Searching crystals of space group F-43m for a chosen volume per atom

We search 13 crystals of space group F-43m for one with a volume per atom of 16.8 Å³, within 0.7 Å³. One candidate at a time is calculated with PBE in VASP.

The table below lists the mean atomic mass of each candidate, which is already known.

```
candidate    mean atomic mass (u)
Li2AlPd                      36.8
NaLaHfSnO6                   55.5
NaGaCd2                      79.4
LiMgAuPd                     83.7
LaTiRuSnO6                   50.3
CdCo4CuO8                    38.5
Li2GaAu                      70.1
Nd4MgCo                     110.0
CsRbSnCl6                    61.1
Nd4InFe                     124.6
ZrHfAlFe                     88.1
Fe2Cu3Pd5B2                  71.3
ZnBe4Cu                      27.5
```

The choice is guided by earlier results for crystals of space group F-43m. In these, the crystals with a higher mean atomic mass mostly also have a larger volume per atom.

First, Li2GaAu is calculated. The result is a volume per atom of 15.1 Å³. Too low. Following the rule of thumb, we pick Fe2Cu3Pd5B2, with a higher mean atomic mass of 71.3 u. The result is 12.5 Å³. Fe2Cu3Pd5B2 gives a result further from the target, although the rule of thumb suggested otherwise. Other factors besides the mean atomic mass play a role. The search continues. To raise the result, we choose a higher mean atomic mass. The candidate ZrHfAlFe (88.1 u) gives 17.0 Å³. The value is within the tolerance. This crystal is therefore the one sought, and the search ends after three runs.